**A target maximum zone-centre phonon frequency without LO shift among crystals that contain ruthenium**

The aim was to find, among 12 crystals that contain ruthenium, one whose maximum zone-centre phonon frequency without LO shift is 396 cm⁻¹ to within 20 cm⁻¹, calculating candidates one after another with MACE-MPA-0 in MACE. Earlier calculations provide the bulk modulus for the candidates, as summarised in the table.

```json
[
  {"candidate": "NbCoIrRu", "structure": "Pmmm", "bulk modulus (GPa)": 280.42},
  {"candidate": "Co3Rh2Ru", "structure": "P3m1", "bulk modulus (GPa)": 238.70},
  {"candidate": "NiCu3Ru2", "structure": "P-3m1", "bulk modulus (GPa)": 187.67},
  {"candidate": "Ta2NbRu3", "structure": "P4/mmm", "bulk modulus (GPa)": 205.48},
  {"candidate": "Ba2SrRuO6", "structure": "R-3", "bulk modulus (GPa)": 96.20},
  {"candidate": "NbRuO4", "structure": "Cmmm", "bulk modulus (GPa)": 203.03},
  {"candidate": "Ba2TaRuO6", "structure": "Fm-3m", "bulk modulus (GPa)": 162.48},
  {"candidate": "KLaRu2S6", "structure": "P4/mmm", "bulk modulus (GPa)": 84.13},
  {"candidate": "NiPtRuSi6", "structure": "Imm2", "bulk modulus (GPa)": 153.97},
  {"candidate": "CoRu2Sn", "structure": "Heusler", "bulk modulus (GPa)": 199.22},
  {"candidate": "AlCuRu2", "structure": "Pmm2", "bulk modulus (GPa)": 207.25},
  {"candidate": "Hf3CoRu2As3", "structure": "Amm2", "bulk modulus (GPa)": 206.38}
]
```

Since crystals that contain ruthenium with a higher bulk modulus have mostly shown a lower maximum zone-centre phonon frequency without LO shift in earlier results, the candidates are chosen with this in mind. A first calculation for Ba2SrRuO6 yields a maximum zone-centre phonon frequency without LO shift of 685 cm⁻¹. The value is above the target, and the next candidate therefore has a higher bulk modulus. For NiCu3Ru2, with 187.67 GPa, the result is 234 cm⁻¹. A straight line through the last two results puts the target at a bulk modulus of about 154.81 GPa. Of the remaining candidates, NiPtRuSi6 (153.97 GPa) comes nearest, and it gives 351 cm⁻¹. Taken together, the results so far and the rule guiding the search place the wanted crystal at a bulk modulus between 96.20 GPa and 153.97 GPa, but none of the remaining untried candidates falls in that range. The closest result was that of NiPtRuSi6, at 351 cm⁻¹, so the search ends here after three runs without a match.